Calculations with r2SCAN+D3(BJ) in the unnamed code serve to find the biaxial strain in the (001) plane at which the volume per atom of MgCu2SiS4 (I-42m) equals 18.36 Å³ within 0.01 Å³. Calculations are available only at 0, +0.75, +1.5 and +2.25 %.

A first calculation at 0 % gives 18.27 Å³. The value so far is too low. Since stretching a crystal usually gives it more volume, the next setting is +1.5 %, which gives 18.44 Å³.

By a linear estimate from the last two runs, the target lies at about +0.79 %. The nearest setting, +0.75 %, yields 18.36 Å³. This is close enough to the target, and three runs suffice.